Target mean nearest-neighbour distance of GaAlP2 (P3m1) and the corresponding biaxial strain in the (11-20) plane

A mean nearest-neighbour distance of 2.374 Å, within 0.003 Å, was sought for GaAlP2 (P3m1) by varying the biaxial strain in the (11-20) plane. All runs were performed with GFN1-xTB in tblite. No settings other than -2.4, -1.2, 0, +1.2 and +2.4 % can be used in the calculations.

The calculation at 0 %, the first of the series, gave 2.411 Å. Because stretching a crystal usually moves its atoms apart, a value that is too high indicates on which side the next setting should lie. Accordingly, −2.4 % was tried, with a result of 2.375 Å. This meets the target of 2.374 Å: at −2.4 %, 2.375 Å is obtained. The search required two runs.